**Adjustment of the density of Sb4P3I3 (Pm) by variation of the pressure**

For Sb4P3I3 (Pm), the pressure is to be found at which the density comes to 6.052 g/cm³, with a tolerance of 0.030 g/cm³. The runs are done with WC in SIESTA. Runs may be carried out at 0, 1, 2, 3 and 4 GPa, and at no other settings.

At 0 GPa, a value of 5.446 g/cm³ is found in the first run. It is known that pressure raises the density. With the current value too low, the search was therefore moved to 1 GPa, which gave 5.645 g/cm³. From a straight line through the last two results, the target is expected near 3.0 GPa. The run is made at 3 GPa and gives 5.928 g/cm³. Linear estimation from the last two runs points to about 3.9 GPa, so 4 GPa is used as the nearest setting. This yields 6.048 g/cm³. 6.048 g/cm³ at 4 GPa is within the tolerance, so the target is met.